Selecting one of the crystals that contain strontium by its bulk modulus

The search looks among 10 crystals that contain strontium for one with a bulk modulus of 42.3 GPa, within 4.0 GPa. Each candidate is calculated in turn with SevenNet-l3i5 in SevenNet 0.13.0. Earlier calculations give the volume per atom of each candidate. The table below lists them.

```
candidate    structure  volume per atom (Å³)
Ba2SrHf3O9      P4/mmm                14.629
BaSrTa2O6        Fm-3m                13.784
SrAlP           P4/nmm                26.636
Sr2HfPbO6        Fm-3m                14.903
SrSnF4            R-3m                16.811
SrCa2F6          P-3m1                14.898
Sr2MnAlO6       P4/mmm                11.465
BaSrIr2O6       P4/mmm                13.154
Sr2ZrHfO6         P4mm                14.555
SrCa3Al6O13        R3m                15.552
```

Among crystals that contain strontium, a larger volume per atom mostly goes with a lower bulk modulus, according to earlier results. The search made use of this. The first candidate is SrCa2F6. Its bulk modulus is 76.0 GPa. This exceeds the target. SrCa3Al6O13 is chosen next, since its volume per atom of 15.552 Å³ is larger. The result is 87.5 GPa. The value for SrCa3Al6O13 moved away from the target, against expectation. The volume per atom is therefore not the whole story. The search goes on. Since the value is too high, a larger volume per atom is needed. SrSnF4, with 16.811 Å³, gives 67.7 GPa. The value is too high. The search moves to a larger volume per atom. SrAlP, with 26.636 Å³, gives 44.1 GPa. This crystal is the one sought. The search needed four runs in total.